Finding the pressure that gives SnSiO4 (R-3m) a wanted band gap

Question: at what pressure is the band gap of SnSiO4 (R-3m) equal to 4.0 eV, within 0.1 eV? Method: r2SCAN+rVV10 calculations with VASP. All structures had first been relaxed with a separate method, r2SCAN. Only the settings 0, 2, 4 and 8 GPa are available for runs.

We start at 0 GPa and get 3.5 eV. The first result, taken at an end of the range, was too low. That leaves settings on one side only, so we go on with 4 GPa, which yields 3.8 eV. A linear estimate from the last two runs points to about 6.7 GPa, so we run at 8 GPa, the closest setting, and get 4.0 eV. This meets the target within the tolerance, and the search ends.

All runs described so far are collected in the following table in the order of calculation.

\begin{tabular}{lr}
\hline
pressure (GPa) & band gap (eV) \\
\hline
0 & 3.5 \\
4 & 3.8 \\
8 & 4.0 \\
\hline
\end{tabular}